Finding a crystal with a chosen electron affinity among films with (11-20) faces that contain carbon

Question: which of 9 films with (11-20) faces that contain carbon has an electron affinity of 4.0 eV, within 0.1 eV? The electron affinity is calculated one candidate at a time with PBEsol in SIESTA. All geometries come from a prior relaxation with PBE.

From earlier calculations, the band gap of each candidate is known:

| candidate | crystal structure | film | band gap (eV) |
|---|---|---|---|
| Ge3C(11-20) | P6_3mc | 3.7 Å | 0.17 |
| SiSnC2(11-20) | P3m1 | 8.4 Å | 0.27 |
| ZrSiC2(11-20) | R3m | 6.6 Å | 0.68 |
| Sc2CS(11-20) | P3m1 | 5.7 Å | 1.11 |
| Si6GeC(11-20) | P3m1 | 3.7 Å | 0.74 |
| LiBC(11-20) | P6_3/mmc | 8.2 Å | 1.16 |
| Si5C(11-20) | P3m1 | 3.6 Å | 0.60 |
| Si6SnC(11-20) | R3m | 3.8 Å | 0.20 |
| SnGeSiC(11-20) | R3m | 3.8 Å | 0.81 |

For films with (11-20) faces that contain carbon, earlier results link band gap and electron affinity: where the band gap is larger, the electron affinity is mostly smaller. This sets the order of the search. Starting with LiBC(11-20): 3.4 eV. To bring the value up, SnGeSiC(11-20) is chosen for its smaller band gap (0.81 eV). Result: 4.0 eV. This crystal meets the target within the tolerance. The search stops here.